This brief looks for the pressure at which InCu (R-3m) has a change in volume per atom of −10.766 %, to within 0.500 %. The calculations use PBE and are run with GPAW 26.7.0. For reference, the available settings are 5, 10, 15 and 20 GPa, and no others.

The search starts at 5 GPa, with a result of −6.264 %. A value above the target at the outermost setting leaves settings on one side only. The next, 10 GPa, yields −10.584 %. That is close enough to the target of −10.766 %, and the search stops here.